Target: a mean nearest-neighbour distance of 2.983 Å, within 0.040 Å, among 10 crystals of four elements. Each candidate is calculated separately with rev-vdW-DF2 in VASP 6.6.1. For all candidates the mean atomic mass is available in advance, as listed below.

| candidate | mean atomic mass (u) |
|---|---|
| Sn3Sb6Te7Se5 (P1) | 113 |
| AlBSbN (Cm) | 43 |
| WMoCl4O4 (Pm) | 49 |
| ZnGe2SnO5 (P3m1) | 45 |
| CdSiAsBr (P3m1) | 74 |
| InGe2BiSe5 (P3m1) | 96 |
| Ge2BiSbTe5 (R3m) | 124 |
| HfTiTe2Se2 (Pm) | 107 |
| GaB3Sb2N2 (P3m1) | 47 |
| TaMoSe2S2 (P-6m2) | 83 |

The selection uses a trend seen in earlier results for crystals of four elements: a higher mean atomic mass mostly comes with a larger mean nearest-neighbour distance. Run 1: TaMoSe2S2, mean nearest-neighbour distance 2.511 Å. Since the result falls short of the target, the search turns to Sn3Sb6Te7Se5, whose mean atomic mass is higher, at 113 u. Its result is 2.967 Å. This is within the tolerance of the target, so this crystal is the one sought.